The aim is to find the strain along [100] under uniaxial stress at which TaNbAsP (Imm2) has a mean nearest-neighbour distance of 2.548 Å, to within 0.001 Å. I use PBEsol in GPAW. I can run calculations only at the following settings: -3, -1.5, 0, +1.5 and +3 %.

The first run, at -1.5 %, gives 2.533 Å. My current result is too low, and stretching a crystal usually moves its atoms apart. I therefore chose 0 % and obtained 2.541 Å. A straight line through the last two runs reaches the target at about +1.3 %. The nearest available setting is +1.5 %, which gives 2.548 Å. This result lies within the tolerance of the target, and I stop after three runs.